The aim here is to find at which pressure the density of V2Se5 (I4/mmm) comes to 3.88 g/cm³, within 0.08 g/cm³. I answer this with PBEsol calculations in VASP. Calculations can be carried out only at the following settings: 0, 2, 4 and 6 GPa.

I began at 0 GPa and obtained 3.52 g/cm³. It is known that pressure raises the density. As my value so far was too low, I moved to 2 GPa, where the calculation gave 3.68 g/cm³. A straight line through the last two runs reaches the target at about 4.5 GPa. The nearest available setting is 4 GPa, which gave 3.87 g/cm³. This is close enough to 3.88 g/cm³ to fall within the tolerance, so no further runs were needed.

The table below lists all the runs described above in the order in which I carried them out.

```
pressure (GPa)	density (g/cm³)
0	3.52
2	3.68
4	3.87
```